This entry tracks the search for the pressure that brings the mean nearest-neighbour distance of La2Y2Si3 (P-6m2) to 2.72 Å, within 0.01 Å, using r2SCAN calculations in VASP. Keep in mind that results exist only at 0, 1.5, 3 and 4.5 GPa.

Starting at 0 GPa, we get 2.79 Å. The value so far is too high. Since pressure usually brings the atoms closer together, the next setting to try is 1.5 GPa, which gives 2.76 Å. From the last two runs, a linear estimate gives roughly 3.5 GPa. The next run is at 3 GPa, the nearest available, and gives 2.74 Å. A linear estimate from the last two runs points to about 4.5 GPa. We use 4.5 GPa, the closest setting available, and get 2.72 Å. That result is within the tolerance, which ends the search.